# InN (wurtzite): setting the volume per atom by share of N replaced by As

At which share of N replaced by As does the volume per atom of InN (wurtzite) reach 24.868 Å³, within 0.500 Å³? Calculations with r2SCAN in the unnamed plane-wave code answer this. At settings other than 0, 33.3, 66.7, 83.3 and 100 %, no runs can be done.

Starting at 83.3 % yields 25.818 Å³.

With the value above target and no direction yet known, a run at 33.3 % follows and yields 18.960 Å³.

The target lies between the results at 33.3 % and 83.3 %, so 66.7 % is next. It gives 23.258 Å³.

No setting meets the tolerance. The neighbouring settings 66.7 % and 83.3 % bracket the target of 24.868 Å³, but neither result lies close enough. Closest is 83.3 %, at 25.818 Å³. A straight line between the two results reaches the target at about 77 %.